Using PBEsol in VASP 6.6.1, we look for the pressure at which the maximum zone-centre phonon frequency without LO shift of Ba2ZrHfO6 (P4/mmm) comes to 734 cm⁻¹, with a tolerance of 2 cm⁻¹. For this question, the available settings are 0, 1.5, 3, 4.5 and 6 GPa, and we cannot compute any values in between.

The first run, at 6 GPa, gives 777 cm⁻¹. I start at one end of the range, and the result is too high. This leaves settings on one side only. With 3 GPa, the value becomes 756 cm⁻¹.

Drawing a straight line through the last two results, we place the target at about −0.1 GPa. At 0 GPa, the nearest setting we can use, the result is 734 cm⁻¹. Since the value is within the tolerance, the search ends.